Which of these 8 crystals of space group P-6m2 has a transverse speed of sound of 2.8 km/s, give or take 0.1 km/s? One candidate at a time, PET-MAD-S 1.6 calculations in UPET 0.3.1 answer that. Based on earlier calculations, the candidates have the following mean nearest-neighbour distance:

| candidate | mean nearest-neighbour distance (Å) |
|---|---|
| BaScGeH | 2.554 |
| LaPtSb | 2.885 |
| VRuGe | 2.531 |
| Na6BiSb | 3.126 |
| TaNbB2 | 2.225 |
| Ba2Ag2BiSb | 3.111 |
| K2Be2SbAs | 2.715 |
| HfTaNb2N4 | 2.204 |

The choice is guided by a trend seen in earlier results for crystals of space group P-6m2: a larger mean nearest-neighbour distance mostly goes with a lower transverse speed of sound.

Starting with LaPtSb, the result is 1.7 km/s.

The value falls short, so the choice falls on TaNbB2, which has a smaller mean nearest-neighbour distance of 2.225 Å. It gives 3.4 km/s.

The last two results, joined by a straight line, reach the target at a mean nearest-neighbour distance of about 2.458 Å. So next is VRuGe, with 2.531 Å, giving 2.3 km/s.

After three runs, I have to report no hit. The guiding rule, together with what the runs gave, puts the mean nearest-neighbour distance of the wanted crystal between 2.225 Å and 2.531 Å, with 2.8 km/s as the aim. No candidate left untried falls there. Nearest was VRuGe, with 2.3 km/s.